This search covers 10 crystals that contain copper. The aim is a transverse speed of sound of 2.084 km/s, with a tolerance of 0.060 km/s, and the transverse speed of sound is computed with SevenNet-l3i5 in SevenNet 0.13.0 for one candidate at a time.

Earlier calculations already give the volume per atom for every candidate. These values are collected here.

| candidate | structure | volume per atom (Å³) |
|---|---|---|
| Cu7Au | P-6m2 | 12.712 |
| Cu2AgIr | C2/m | 14.235 |
| Al2Cu3Ru3 | R-3m | 13.580 |
| AlInCu2O4 | C2/m | 12.180 |
| SrHfCu10 | P6/mmm | 14.831 |
| TiFeCu2Se4 | I-42m | 22.350 |
| ZnCuTe2 | P3m1 | 27.414 |
| Cu3Si2GeP6 | C2 | 18.354 |
| CuAgSn3 | P3m1 | 23.447 |
| Ni3CuSn2 | P6/mmm | 16.497 |

We let earlier results guide the search. For crystals that contain copper, those with a larger volume per atom have mostly shown a lower transverse speed of sound.

1. For the first candidate, TiFeCu2Se4, the result is 1.470 km/s.
2. The result is below the target, which points to a crystal with a smaller volume per atom. Next is Ni3CuSn2 (16.497 Å³), giving 2.103 km/s.

That matches the target of 2.084 km/s within the tolerance, and the search ends after two runs.